**Tuning the density of Ba2TiSnO6 (Amm2) by strain along [001] under uniaxial stress**

We search for the strain along [001] under uniaxial stress that brings the density of Ba2TiSnO6 (Amm2) to 6.54 g/cm³ ± 0.01 g/cm³, using PBEsol+U in SIESTA. Runs are restricted to 0, +0.8, +1.6 and +2.4 %, with no intermediate settings possible.

We start at 0 % and obtain 6.57 g/cm³. Because stretching a crystal usually lowers its density, a value that is too high points to +1.6 % as the next setting. That run gives 6.50 g/cm³.

The last two runs, joined by a straight line, point to about +0.69 %. At +0.8 %, the nearest setting available, the result is 6.54 g/cm³. The tolerance is met, and the search concludes.

The runs, in the order in which they were made:

\begin{tabular}{lr}
\hline
strain (\%) & density (g/cm³) \\
\hline
0 & 6.57 \\
1.6 & 6.50 \\
0.8 & 6.54 \\
\hline
\end{tabular}